Among 11 crystals of space group P-4m2, one with a minimum direct gap of 1.37 eV within 0.08 eV is sought. LAK calculations in VASP 6.6.1 treat one candidate at a time. Earlier calculations provide the formation energy for all candidates, as shown here.

```
candidate  formation energy (eV/atom)
Zn3CdO4                         -1.67
GaIn3N4                         -0.27
AlInAs2                         -0.50
SiGe2Sn                          0.10
GaInN2                          -0.38
Al2SbAs                         -0.37
Al2AsP                          -0.66
HfSnO4                          -2.88
Mg3CdO4                         -2.50
Si2GeSn                          0.15
CuInS2                          -0.78
```

Among crystals of space group P-4m2, a higher formation energy has mostly gone with a smaller minimum direct gap in earlier results. The choice of the next candidate relies on this, within crystals of space group P-4m2 only.

1. HfSnO4 comes first and gives 2.96 eV.
2. This is too high, so a crystal with a higher formation energy is next: Al2AsP, with -0.66 eV/atom. It gives 2.23 eV.
3. The next candidate, Si2GeSn, has a higher formation energy of 0.15 eV/atom and gives 0.80 eV.
4. A straight line through the last two results puts the target at a formation energy of about -0.17 eV/atom. GaIn3N4 comes nearest among those left (-0.27 eV/atom) and gives 0.39 eV.
5. With GaIn3N4, the result moved the wrong way despite its formation energy. Other factors play a part, and the search goes on. The next candidate, AlInAs2, has a lower formation energy of -0.50 eV/atom and gives 1.35 eV.

With 1.35 eV, AlInAs2 meets the target of 1.37 eV.